NaLiNb2O6 (R3): volume per atom against pressure

For NaLiNb2O6 (R3), the volume per atom is to be brought to 11.176 Å³ within 0.040 Å³ by choosing the pressure. Runs use PET-OMAD-S in UPET. No setting other than 0, 2, 4 and 8 GPa can be run.

First run at 0 GPa: the result is 11.391 Å³. 4 GPa is tried next because the value so far is too high and pressure lowers the volume per atom. The result is 10.994 Å³. A straight line through the last two runs reaches the target at about 2.2 GPa. The nearest available setting, 2 GPa, gives 11.179 Å³. This is close enough, and the search ends.